Our goal: tune the biaxial strain in the plane normal to [001] until the shortest interatomic distance of Cr2C (P4/nmm) comes to 2.040 Å, to within 0.001 Å. Each run is a PBEsol calculation done in the unnamed plane-wave code. The settings we can run are -1.71, -1.24, -0.23 and 0 %, and those are the only ones available to us.

The first run is at 0 %, and it gives 2.032 Å. Since the first run sat at one end of the range and its value was already too low, there is only one direction left to go. So we move to -0.23 %, which gives 2.034 Å. The linear estimate from the last two runs is about -0.92 %. We take -1.24 %, the nearest setting we have, which gives 2.041 Å. That is within the tolerance of the target, so the search ends here.